## Screening crystals of four elements for a target formation energy

The aim is to find, among 10 crystals of four elements, one with a formation energy of −2.09 eV/atom, to within 0.08 eV/atom. The formation energy is calculated with PBE in GPAW 26.7.0, one candidate at a time. The table sets out the mean nearest-neighbour distance of every candidate, as known from earlier calculations.

| candidate | mean nearest-neighbour distance (Å) |
|---|---|
| RbAgAu6S4 (Cm) | 2.455 |
| Ga2In4Sb3As3 (Cm) | 2.649 |
| Zr2HfTiO8 (P1) | 1.998 |
| Hf2Pt2SeS7 (Cm) | 2.445 |
| Hf2NbCN2 (Imm2) | 2.239 |
| VW2MoSi8 (P2/m) | 2.587 |
| Ta2Mo8Si3Ge3 (C2) | 2.545 |
| Al3NiPtIr (P4mm) | 2.575 |
| ZrHfCo4Ge4 (Cmmm) | 2.439 |
| Co2Pt2SiGe3 (Pm) | 2.399 |

In crystals of four elements, as earlier results show, a higher formation energy mostly accompanies a larger mean nearest-neighbour distance. The search uses this as a guide.

First comes Ga2In4Sb3As3. Its formation energy is −0.17 eV/atom. As the value is above the target, Hf2NbCN2 is chosen next for its smaller mean nearest-neighbour distance of 2.239 Å. It yields −1.31 eV/atom. The last result is too high, so a crystal with a smaller mean nearest-neighbour distance comes next: Zr2HfTiO8, at 1.998 Å. It gives −3.33 eV/atom. Search closed without a match. On the results so far and the rule guiding the search, the wanted crystal should have a mean nearest-neighbour distance between 1.998 Å and 2.239 Å, but none of the untried candidates falls within that range. The nearest result was that of Hf2NbCN2, at −1.31 eV/atom.